The task is to find the biaxial strain in the (001) plane that gives SiO2 (C2) a band gap of 5.49 eV, to within 0.01 eV. The runs use PBE in Quantum ESPRESSO. Calculations are available only at the following settings: 0, +1, +2 and +3 %.

The first run, at 0 %, gives 5.65 eV. Starting at an extreme setting gave a value above the target. The remaining candidates therefore all lie on one side, and +2 % is tried next. The result is 5.56 eV. From the last two runs, a linear estimate gives about +3.6 %. The closest available setting, +3 %, yields 5.49 eV. This lies within the tolerance of the target, so the search ends after three runs.